## Screening crystals that contain titanium by density

We look among 10 crystals that contain titanium for one whose density is 6.2 g/cm³, to within 0.1 g/cm³. Each candidate is calculated separately with LDA in CP2K 2026.2.

The mean atomic mass is known for all candidates. Here it is:

```
candidate    structure  mean atomic mass (u)
YTi2AgO6         I-42m                 38.85
TiMo2Si6          C222                 45.36
LaTi2CuO6       P4/mmm                 39.42
Mg2TiGeO6           R3                 26.51
ZrTiPTe2           R3m                 85.05
ZrTiGe2O8         Immm                 34.36
TiAs         rock salt                 61.39
Zr2Ti2Si3Ge         Pm                 54.38
Ti3CN2          P2_1/m                 30.60
Ti2GaC        P6_3/mmc                 44.37
```

Earlier results on crystals that contain titanium link the two properties. Where the mean atomic mass is higher, the density is mostly higher as well, and this guides which candidate to try.

1. We start with Ti2GaC, which gives 5.7 g/cm³.
2. Too low. So next a crystal with a higher mean atomic mass: TiAs, whose mean atomic mass is 61.39 u. It gives 6.2 g/cm³.

This is the crystal that was sought, with a value matching 6.2 g/cm³.